Target: a volume per atom of 30.14 Å³ for CdGeSb2Te5 (P3m1), within 0.03 Å³. Parameter: biaxial strain in the (0001) plane. Method: rev-vdW-DF2 in Quantum ESPRESSO. Calculations are available only at the following settings: -2.25, -1.5, -0.75 and 0 %.

A first calculation at −2.25 % yields 29.71 Å³.

The current result is too low. Since stretching a crystal usually gives it more volume, the next run uses −0.75 %, on the side this indicates. It gives 30.15 Å³.

The result is within the tolerance, so no further runs are needed. Total: two runs.